Using VASP 6.6.1 with LDA, candidates among 12 sheets that contain bismuth are calculated one by one until one has an ionisation energy of 5.22 eV, within 0.08 eV. All calculations start from structures relaxed with PBE+D3(BJ).

Each candidate already has a calculated band gap. These are:

```
candidate,form,band gap (eV)
BiSbTe2Se,2 layers,0.37
BiI3,2 layers,2.32
BiSbS3,single layer,0.68
Bi2Te2S,2 layers,0.49
CdBiClO2,single layer,3.06
Bi4Te5Se,2 layers,0.44
BiSbTe3,2 layers,0.40
Bi2TeSe2,"parallel, Se over Se",0.80
Bi4TeSe5,single layer,0.83
NaBiCl4,2 layers,2.61
Bi2Se2S,2 layers,0.43
BiSbN2F2,single layer,1.70
```

Guide for the choice: in earlier results for sheets that contain bismuth, band gap and ionisation energy mostly rise together.

Starting with Bi2Te2S, the ionisation energy comes out at 5.33 eV. To bring the value down, BiSbTe2Se is chosen (band gap 0.37 eV, smaller). Result: 5.17 eV. This is the crystal that was looked for, so the search stops here.